**Search among indium-doped crystals for a given change in volume per atom**

Among 13 indium-doped crystals, one with a change in volume per atom of 0.85 %, within 0.10 %, is sought. The change in volume per atom is obtained with PBEsol in VASP, one candidate per run. Earlier calculations provide the distance to the site's neighbours of all candidates. They are collected in the table below.

\begin{tabular}{lrrr}
\hline
candidate & crystal structure & defect & mean distance to neighbours (Å) \\
\hline
BaSnF6 & R-3 & In-doped, cell of 32 atoms & 2.0633 \\
RbSn2P3O12 & R-3 & In-doped, cell of 36 atoms & 2.1305 \\
Si3GeO8 & Pmmm & In-doped, cell of 48 atoms & 2.0545 \\
NiSi3P4 & I-42m & In-doped, cell of 32 atoms & 2.4731 \\
Cd6Te2SeS3 & P3m1 & In-doped, cell of 36 atoms & 2.6566 \\
ScAlO3 & R3c & In-doped, cell of 40 atoms & 2.1259 \\
GeSnO4 & Pmn2\_1 & In-doped, cell of 24 atoms & 2.1182 \\
CoSi & P2\_13 & In-doped, cell of 32 atoms & 2.6231 \\
BN & zinc blende & In-doped, cell of 54 atoms & 1.9077 \\
MgZn2 & P6\_3/mmc & In-doped, cell of 36 atoms & 3.0730 \\
AuPt & P4/mmm & In-doped, cell of 24 atoms & 2.8641 \\
SnGeSiC & P6\_3mc & In-doped, cell of 32 atoms & 2.5263 \\
Cr2CdO4 & spinel & In-doped, cell of 28 atoms & 2.1224 \\
\hline
\end{tabular}

The candidates are indium-doped crystals. For such indium-doped crystals, earlier results link a larger distance to the site's neighbours with a smaller change in volume per atom in most cases. The choice relies on this link.

The first candidate is In-doped CoSi, with a change in volume per atom of 2.85 %. The result is too high, so the next candidate has a larger distance to the site's neighbours: In-doped MgZn2, at 3.0730 Å. It gives 0.82 %. This crystal meets the target, which ends the search.